For Ti (hcp), the biaxial strain in the (0001) plane is sought at which the mean nearest-neighbour distance equals 2.865 Å within a tolerance of 0.001 Å. The mean nearest-neighbour distance is calculated with r2SCAN using the unnamed plane-wave code. Calculations are available only at -1.6, -0.8, 0, +0.8 and +1.6 %.

Starting at -0.8 %, the calculation gives 2.875 Å. The value is higher than the target. To establish which way to proceed, a second calculation is performed at +0.8 %, which yields 2.869 Å.

The last two results, joined by a straight line, point to about +1.87 %. The nearest available setting is used, at +1.6 %, and gives 2.865 Å. The result meets the target of 2.865 Å within the tolerance, so the search stops after three runs.